Exercise: which of 10 crystals that contain lanthanum has an elastic constant C44 of 73.9 GPa, within 2.0 GPa? The elastic constant C44 is calculated with PBE in the unnamed plane-wave code, one candidate at a time.

Earlier calculations give the volume per atom of each candidate. They are listed below.

\begin{tabular}{lrr}
\hline
candidate & structure & volume per atom (Å³) \\
\hline
BaLaCu2O6 & P4/mmm & 12.12 \\
LaMgTl & P-62m & 28.99 \\
LaAl3Pt & I4mm & 20.62 \\
LiLaTi2O6 & P4/mmm & 11.80 \\
LaLuAl2O6 & P-3m1 & 12.67 \\
La4InGe4Sn & P4/m & 26.71 \\
LaMg & CsCl type & 31.21 \\
NaLaZr2O6 & P4/mmm & 14.14 \\
CaLa2CdAg4 & P4/mmm & 25.33 \\
LaAl3O6 & R3 & 10.33 \\
\hline
\end{tabular}

What do earlier results tell us? For crystals that contain lanthanum, the elastic constant C44 is mostly lower when the volume per atom is larger. We pick candidates with this in mind.

The first candidate is CaLa2CdAg4. Its elastic constant C44 comes out as 13.5 GPa. The value falls short of the target. Next is LaAl3O6, with a smaller volume per atom, namely 10.33 Å³. The calculation gives 75.4 GPa. This crystal is the one we were looking for.